The task is to find the pressure at which Zr2Nb3C2N3 (R3m) has a density of 7.79 g/cm³, to within 0.02 g/cm³. The density is calculated with CHGNet 0.3.0 in the chgnet package. Keep in mind that the crystal can be computed at 0, 3, 6 and 12 GPa only.

The first run, at 0 GPa, gives 7.45 g/cm³. It is known that pressure raises the density. Since the value so far is too low, this points the search toward 6 GPa, and that setting gives 7.63 g/cm³. The linear estimate from the last two runs is about 11.3 GPa. The closest setting we can use is 12 GPa, and there the result is 7.79 g/cm³. Since this value lies within the tolerance, no further run is needed.